**Tuning the mean nearest-neighbour distance of SrVInO4 (I4mm) through the pressure**

The mean nearest-neighbour distance of SrVInO4 (I4mm) should come to 2.071 Å, within 0.002 Å. Runs with PET-OMat-S in UPET 0.3.1 search for the pressure that gives it. Calculations can be done at 0, 2.5, 5 and 7.5 GPa and at no other settings.

The first run, at 0 GPa, gives 2.084 Å.

The current result is too high. This points to 2.5 GPa, because pressure usually brings the atoms closer together, and the run at 2.5 GPa gives 2.070 Å.

This is within tolerance of the target, so the search ends.